At which pressure does the band gap of Mg3Zn2O5 (R-3m) reach 4.313 eV, within 0.020 eV? Calculations with HSE06 in the unnamed code answer this. These calculations start from structures that had been relaxed with PBE, not with the method used for the values themselves. Calculations are available only at the following settings: 0, 2, 4 and 8 GPa.

A first run at 0 GPa yields 3.995 eV. Since the first run already sat at one end of the range of settings and its value was too low, the remaining candidates all lie on one side of it. Of these, 4 GPa comes next, and it gives 4.157 eV.

Taking the last two runs and joining them with a straight line, we expect the target at roughly 7.9 GPa. The closest available setting, 8 GPa, gives 4.308 eV. With this, the target of 4.313 eV is met within the tolerance, and the search is complete.